Exercise: the strain along [0001] under uniaxial stress that gives SiGe3 (P-6m2) a chosen transverse strain

Exercise: at which strain along [0001] under uniaxial stress does the transverse strain of SiGe3 (P-6m2) reach 0.595 %, within 0.050 %? Calculations with LDA in VASP answer this. We may compute the crystal at -3, -1.5, +1.5 and +3 % and at no other setting.

A first run at −1.5 % yields 0.253 %. Because a crystal that is stretched in one direction usually shrinks across it, a result that is too low calls for −3 % next. It gives 0.577 %. Close enough to 0.595 %, within the tolerance. Done.